Which of 12 films with (110) faces has a minimum direct gap of 4.204 eV, within 0.100 eV? The minimum direct gap is calculated with PBEsol in the unnamed plane-wave code, one candidate at a time. Earlier calculations already give the mean nearest-neighbour distance of every candidate. Listed below.

| candidate | crystal structure | film | mean nearest-neighbour distance (Å) |
|---|---|---|---|
| MgZnTe2(110) | – | 11 Å, Te at the surface | 2.64 |
| Cu2SiS3(110) | Cmc2_1 | 5.4 Å | 2.14 |
| ScN(110) | zinc blende | 6.8 Å | 2.02 |
| Ba4P2O(110) | Cmce | 6.5 Å | 2.72 |
| Cs2PtBr6(110) | Fm-3m | 3.8 Å | 2.71 |
| In2SbAs(110) | I-42d | 8.9 Å | 2.67 |
| ThSiO4(110) | I4_1/amd | 10.1 Å | 1.76 |
| Mg3ZnO4(110) | P4/mmm | 8.5 Å | 2.10 |
| MgHgTe2(110) | I-42d | 13.7 Å | 2.76 |
| HgZnTe2(110) | I-42d | 13.4 Å | 2.65 |
| In2GeTe(110) | I-42d | 6.8 Å | 2.70 |
| GaPO4(110) | C222_1 | 5.0 Å | 1.60 |

For films with (110) faces, a larger mean nearest-neighbour distance has mostly gone with a smaller minimum direct gap in earlier results. This guides the choice here. Run 1: Mg3ZnO4(110), with a minimum direct gap of 2.822 eV. Result below target. Next candidate GaPO4(110), whose mean nearest-neighbour distance of 1.60 Å is smaller. It gives 4.479 eV. From a linear estimate the target should lie at a mean nearest-neighbour distance of about 1.68 Å. The nearest candidate still untried is ThSiO4(110), at 1.76 Å, which gives 4.238 eV. This is the crystal sought (target 4.204 eV). Search stopped after three runs.